## Finding the share of Se replaced by S at which SbSeI (Pnma) reaches a given volume per atom

The target is a volume per atom of 30.23 Å³ for SbSeI (Pnma), within 0.09 Å³, and the setting to find is the share of Se replaced by S. The runs used PET-OMat-S+D3(BJ) in UPET 0.3.1. The setup allows runs at 0, 25, 50, 75 and 100 % and at no other settings.

Run one, at 75 %: 29.36 Å³. That is too low, and one run does not show which way to go, so the second run is at 50 %. It gives 29.86 Å³. The last two runs give a linear estimate of about 31 %. The next run is at 25 %, the nearest setting, and gives 30.28 Å³. This meets the target of 30.23 Å³ within the tolerance, and the search stops after three runs.